Which of 15 crystals that contain bismuth has a minimum direct gap of 1.05 eV, within 0.10 eV? The minimum direct gap is calculated for one candidate at a time, with HSE06 in VASP. Before the present calculations, all structures were relaxed with PBEsol. The candidates and their known mean atomic mass are as follows.

| candidate | structure | mean atomic mass (u) |
|---|---|---|
| AgBiPCl | Pmn2_1 | 95.8 |
| BiAsO4 | I4_1/a | 58.0 |
| Bi2O3 | R-3c | 93.2 |
| BiP | R3m | 120.0 |
| Bi4PBrO4 | C2/m | 101.1 |
| Sr2TaBiO6 | R-3 | 66.1 |
| Al2GaBi2P | Imm2 | 95.4 |
| Sc2BiBrO4 | P4/mmm | 55.3 |
| Li2BiPO6 | R3 | 35.0 |
| Cr2AgBiO8 | I-4 | 45.7 |
| NaTi2BiO6 | Fm-3m | 42.4 |
| Sc2BiClO4 | P4/mmm | 49.8 |
| ScPb2BiO6 | P4/mmm | 76.4 |
| Sc2BiIO4 | P4/mmm | 61.2 |
| Bi2SO2 | I4/mmm | 96.4 |

Since earlier results for crystals that contain bismuth show that a higher mean atomic mass mostly comes with a smaller minimum direct gap, the candidates are chosen with this in mind.

We begin with Al2GaBi2P, which gives 0.20 eV. This is too low, so a crystal with a lower mean atomic mass is chosen next: ScPb2BiO6, with a mean atomic mass of 76.4 u. It gives 1.11 eV. After two runs, ScPb2BiO6 is found to have 1.11 eV, which meets the target of 1.05 eV.